Among 8 crystals with the fluorite structure that contain hydrogen, one with a lattice parameter a of 4.9815 Å, within 0.0400 Å, is sought. Calculations use PBEsol in VASP, one candidate per run. The mean atomic mass of each candidate is already known and is listed below.

| candidate | mean atomic mass (u) |
|---|---|
| MoH2 | 32.7 |
| BeH2 | 3.7 |
| ZrH2 | 31.1 |
| LaH2 | 47.0 |
| NbH2 | 31.6 |
| MgH2 | 8.8 |
| SnH2 | 40.2 |
| VH2 | 17.7 |

Among crystals with the fluorite structure that contain hydrogen, mean atomic mass and lattice parameter a mostly rise together in earlier results: a higher mean atomic mass goes with a larger lattice parameter a. The search uses this.

Starting with BeH2, the calculated lattice parameter a is 3.9232 Å. The result is below the target, so the next candidate has a higher mean atomic mass: SnH2, at 40.2 u. It gives 5.2583 Å. From a straight line through the two latest results, the target corresponds to a mean atomic mass of about 32.6 u. The next candidate is MoH2, at 32.7 u, with a result of 4.3695 Å. The mean atomic mass window set by the results and the search rule, 32.7 u to 40.2 u, contains no untried candidate, so the search ends without a match. The closest result was for SnH2, which gave 5.2583 Å.